**Search over biaxial strain in the (001) plane for the target density of Bi3SbTe6 (Pm)**

This entry tracks a search for the biaxial strain in the (001) plane that brings the density of Bi3SbTe6 (Pm) to 7.69 g/cm³, within 0.01 g/cm³, using PBE+D3(BJ) calculations in the unnamed plane-wave code. Bear in mind that we can only look at -1.5, 0, +1.5 and +3 %, since those are the settings for which runs can be done here.

The search begins at 0 %, which gives 7.57 g/cm³. The value so far is too low. Since stretching a crystal usually lowers its density, the next setting to try is -1.5 %, which gives 7.68 g/cm³. That meets the target within the tolerance, which ends the search after two runs.